Search of films that contain aluminium for a given ionisation energy

Which of 13 films that contain aluminium has an ionisation energy of 2.59 eV, within 0.05 eV? The ionisation energy is calculated with r2SCAN+D3(BJ) in GPAW, one candidate at a time. The structures used here are those relaxed with PBE.

The band gap of each candidate is known from earlier calculations:

```
candidate           crystal structure                     film  band gap (eV)
Al3AsP2(100)                   Pmn2_1                    3.9 Å            2.5
GaAlAs2(11-20)                      –  10 Å, As at the surface            1.1
AlH3(11-20)                      R-3c                    6.7 Å            2.8
AlGa2As3(010)                    Imm2                   18.3 Å            1.3
AlN(110)                  zinc blende                    4.7 Å            2.1
Al3Ga2As3P2(100)                 Imm2                    8.0 Å            1.5
GaAlN2(11-20)                    P3m1                    6.3 Å            2.6
AlGaTlP3(010)                    Imm2                    6.0 Å            0.6
Al5In2N7(0001)                      –  15 Å, In at the surface            0.4
AlGaSbAs(11-20)                  P3m1                    8.5 Å            1.4
AlB2AsP2(11-20)                  P3m1                    3.5 Å            1.8
Al5Ga5As6P4(11-20)                  –   10 Å, P at the surface            1.2
Al2CS(11-20)                      R3m                   13.8 Å            1.2
```

In earlier results for films that contain aluminium, the ionisation energy is mostly higher where the band gap is larger. Candidates are chosen accordingly.

1. The search starts with AlN(110), whose ionisation energy comes out as 5.37 eV.
2. Too high, hence a smaller band gap. AlGaTlP3(010), at 0.6 eV, gives 5.37 eV.
3. Since the value is too high, the search moves to a smaller band gap: Al5In2N7(0001) (0.4 eV), giving 2.57 eV.

The result is within the tolerance, and this crystal is the one sought.